The question is which pressure brings the effective hole mass of ZrGeO4 (I-4m2) to 4.83 mₑ within 0.05 mₑ. I calculate this with r2SCAN in GPAW. All structures come from an earlier relaxation with PBEsol. Runs were possible only at 0, 2, 4, 6 and 8 GPa, so the answer is limited to these settings.

My first run is at 0 GPa and yields 5.32 mₑ. At the extreme setting used first, the computed value is too high. The remaining settings lie on a single side, and 2 GPa is taken next. It gives 5.05 mₑ.

A linear estimate from the last two runs puts the target near 3.6 GPa, so I run at 4 GPa, the closest available setting. It gives 4.80 mₑ. This falls within the tolerance, so I ended the search.

The following table gives every run from the steps above, listed in the order I ran them.

\begin{tabular}{lr}
\hline
pressure (GPa) & hole mass (mₑ) \\
\hline
0 & 5.32 \\
2 & 5.05 \\
4 & 4.80 \\
\hline
\end{tabular}